Which of 11 crystals of space group P4/mmm has a bulk modulus of 330.72 GPa, within 7.00 GPa? To answer this, the bulk modulus is calculated for one candidate at a time with MACE-MPA-0 in MACE 0.3.16. For each candidate, the volume per atom is already known from previous calculations and is tabulated below.

```json
[
  {"candidate": "HfTaGe2", "volume per atom (Å³)": 18.7},
  {"candidate": "MnFePt6", "volume per atom (Å³)": 15.1},
  {"candidate": "TiSnPb2O6", "volume per atom (Å³)": 13.2},
  {"candidate": "Cr5Mo3", "volume per atom (Å³)": 13.4},
  {"candidate": "CaRu2PbO6", "volume per atom (Å³)": 12.5},
  {"candidate": "TaVC2", "volume per atom (Å³)": 10.2},
  {"candidate": "ZrGe2SnO6", "volume per atom (Å³)": 13.8},
  {"candidate": "KTlI2", "volume per atom (Å³)": 40.3},
  {"candidate": "BaHfSO2", "volume per atom (Å³)": 18.3},
  {"candidate": "ZrTiCN", "volume per atom (Å³)": 11.3},
  {"candidate": "Ba2TiRuO6", "volume per atom (Å³)": 13.3}
]
```

In earlier results for crystals of space group P4/mmm, a lower bulk modulus was mostly found where the volume per atom was larger. This relation, limited to crystals of space group P4/mmm, is used to select candidates.

The search starts with BaHfSO2, which gives 98.50 GPa. The value is too low. A crystal with a smaller volume per atom is taken next, TaVC2 (10.2 Å³), and gives 332.10 GPa. The search therefore ends here, after two runs, with this crystal as the answer.